We now seek, among 12 crystals of space group R3m, a crystal with a mean nearest-neighbour distance of 2.82 Å, allowing 0.03 Å. The mean nearest-neighbour distance is obtained with SevenNet-l3i5 in SevenNet 0.13.0 for one candidate after another.

The mean atomic mass is already known for all candidates. It is listed in the following table.

```
candidate,mean atomic mass (u)
Zn3Hg2O5,67.7
In4Sb2AsP,101.1
Co3Ag3Sn2,92.2
Mg2Sn2As3,73.0
CaZrAu2Sn2,127.1
Mg3Zn2Se2S3,45.8
Mg2Cd3Te5,102.4
Ti2VMo2N5,40.9
AlNiIrRu,94.7
ZrTaSiC,78.1
BaSrIN,91.5
CoPdRu2Si8,49.3
```

Earlier results for crystals of space group R3m show that those with a higher mean atomic mass mostly have a larger mean nearest-neighbour distance. This guides the choice of the next candidate. Starting with ZrTaSiC, we find a mean nearest-neighbour distance of 2.36 Å. Too low. Following the rule of thumb, we choose CaZrAu2Sn2, whose mean atomic mass of 127.1 u is higher, and find 2.82 Å. Its result lies within the tolerance of the target, so this is the crystal sought, found after two runs.